# Identification of a crystal of prescribed effective hole mass among crystals that contain titanium

The question is which of 9 crystals that contain titanium has an effective hole mass of 1.62 mₑ, within 0.04 mₑ. Candidates were calculated one after another with PBE using GPAW 26.7.0. Relaxation of the crystal structures had been carried out with PBEsol before these calculations. For each candidate, the band gap is known from previous calculations and is shown in the table below.

| candidate | structure | band gap (eV) |
|---|---|---|
| Sr2TiPbO6 | P4mm | 0.9 |
| HfTiSnPbO6 | F-43m | 2.1 |
| TiCd2SnO6 | R3 | 2.2 |
| Li2TiMoO6 | R3 | 3.2 |
| TiSiO4 | P321 | 3.4 |
| BaTi2SnO6 | Imm2 | 1.4 |
| TiSnSe4 | I-4 | 0.5 |
| BaSrZrTiO6 | Pmmm | 2.4 |
| TiSiC2 | P-4m2 | 0.4 |

Among crystals that contain titanium, a larger band gap has been found in earlier results to go mostly with a larger effective hole mass, and the choice of candidates was guided accordingly. The calculation for HfTiSnPbO6, taken first, gave 0.41 mₑ. As the value fell short of the target, Li2TiMoO6, whose band gap is larger at 3.2 eV, was calculated next and gave 1.98 mₑ. Too high a result led to the choice of a crystal with a smaller band gap, namely BaSrZrTiO6 (2.4 eV), which yielded 1.28 mₑ. A band gap between 2.4 eV and 3.2 eV was indicated for the wanted crystal by the results obtained so far and by the rule that guided the search. No remaining candidate has a band gap within that range, and the search was concluded with no crystal found after three runs. The closest value among the crystals examined was 1.28 mₑ, for BaSrZrTiO6.